Finding the biaxial strain in the (001) plane that gives SiGe5N8 (F-43m) a target volume per atom

For SiGe5N8 (F-43m), we search for the biaxial strain in the (001) plane that gives a volume per atom of 9.83 Å³ within 0.02 Å³, using PBE in VASP 6.6.1. Runs exist only at the following settings: -3, -2, -1 and 0 %.

The first run, at 0 %, gives 9.94 Å³.
So far the result is too high. Because stretching a crystal usually gives it more volume, the next run uses -2 % and obtains 9.70 Å³.
A straight line through the two latest runs hits the target at roughly -0.9 %. At -1 %, the nearest available setting, the result is 9.82 Å³.
The target, 9.83 Å³, is reached within the tolerance, and the search stops.